Screening crystals of three elements for a target elastic constant C11

Among 11 crystals of three elements, which one has an elastic constant C11 of 204.3 GPa to within 20.0 GPa? I find out by calculating candidates one by one with PET-OMAD-S, in UPET. The following table collects the mean nearest-neighbour distances of the candidates, taken from earlier calculations.

| candidate | structure | mean nearest-neighbour distance (Å) |
|---|---|---|
| GaPt6Pb | P4/mmm | 2.748 |
| Ba2SbCl | R-3m | 3.374 |
| GaIn2As3 | P3m1 | 2.545 |
| Re3MoO12 | P4/mmm | 1.868 |
| TaNb2C3 | I4/mmm | 2.210 |
| KIn6Cu4 | P-6m2 | 2.743 |
| LiCoSe2 | R-3m | 2.458 |
| GaInSb2 | R-3m | 2.891 |
| CaTl2Sn | P4/mmm | 3.326 |
| ZrPdSi | half-Heusler | 2.611 |
| KInSe2 | I4/mcm | 2.822 |

Among crystals of three elements, a larger mean nearest-neighbour distance has mostly gone with a lower elastic constant C11 in earlier results. I let this guide which candidate to try. A first calculation, for TaNb2C3, gives an elastic constant C11 of 467.9 GPa. The value exceeds the target. Next comes KInSe2, with a larger mean nearest-neighbour distance of 2.822 Å, and it gives 37.2 GPa. From the last two results, a straight line points to a mean nearest-neighbour distance of about 2.585 Å. I take ZrPdSi, whose mean nearest-neighbour distance of 2.611 Å is the closest remaining, and get 193.9 GPa. This crystal meets the target of 204.3 GPa, so the search ends here.